The question is at which biaxial strain in the (001) plane the density of SiGe5N8 (Pm) reaches 4.940 g/cm³, within 0.009 g/cm³. Calculations with PET-MAD-S 1.6+D3(BJ) in UPET provide the answer. Only the settings -1.5, -0.75, 0, +0.75 and +1.5 % can be examined, as the runs are restricted to these values.

The value obtained at 0 %, the starting point, is 5.025 g/cm³.

Because stretching a crystal usually lowers its density, a result that is too high points to the side of the range where +0.75 % lies, and the run at that setting gave 4.981 g/cm³.

From the last two runs, a linear estimate puts the target at roughly +1.45 %. The closest setting that can be used is +1.5 %, where the value is 4.938 g/cm³.

That result falls within the tolerance, which brought the search to an end.